The share of Ba replaced by Sr at which the lattice parameter c of BaNiO2 (Cmcm) reaches 4.729 Å, within 0.003 Å, is sought. It is determined by calculations with PBEsol in VASP. The available settings are restricted to 0, 25, 50, 75 and 100 %.

A first calculation is made at 50 %, with the result 4.704 Å. This is too low. Since one run does not show which direction to take, a second run is made at 100 %, giving 4.675 Å. A linear estimate from the last two results places the target near 7 %. The closest setting available is 0 %, which yields 4.728 Å. Agreement with the target within the tolerance is reached, and the search is closed, three runs having been made.

All runs are summarised in the following table, in chronological order.

```
share replaced (%),c (Å)
50,4.704
100,4.675
0,4.728
```